## Screening sheets that contain arsenic by electron affinity

The aim is to find, among 10 sheets that contain arsenic, one with an electron affinity of 3.606 eV, within 0.060 eV. Candidates are calculated one by one with HSE06@PBE in GPAW. The crystal structures were relaxed beforehand with r2SCAN+D3(BJ). Each candidate's band gap is already known from earlier calculations, as listed below.

| candidate | form | band gap (eV) |
|---|---|---|
| As2O3 | 2 layers | 5.01 |
| As2Se3 | 2 layers | 1.18 |
| AsPO4 | single layer | 6.37 |
| As2Te3 | single layer | 0.95 |
| SbAsO4 | single layer | 5.13 |
| GeAsSe | 2 layers | 2.58 |
| AsPTe3 | single layer | 0.75 |
| GeAs | 2 layers | 1.49 |
| B2AsN | 2 layers | 2.45 |
| As2S3 | single layer | 3.18 |

Earlier results for sheets that contain arsenic show that those with a larger band gap mostly have a smaller electron affinity. This guides the choice of candidate. For As2Te3, the first candidate, the electron affinity comes out as 3.964 eV. The result exceeds the target, so a crystal with a larger band gap follows. GeAs, with 1.49 eV, gives 3.611 eV. The result lies within the tolerance, so this is the crystal being sought.